Target: formation energy of InAuSn (Amm2) at -0.1186 eV/atom ± 0.0050 eV/atom. Variable: share of Sn replaced by Sb. Method r2SCAN, program VASP. Runs are available only at 0, 25, 50, 75 and 100 %.

The first calculation, at 50 %, gives -0.1373 eV/atom.

Below target, direction unknown from one point. Second run at 25 % gives -0.1629 eV/atom.

A line through the last two results gives about 68 %. Nearest setting is 75 %, result -0.1191 eV/atom.

The result is close enough to -0.1186 eV/atom. Search ends.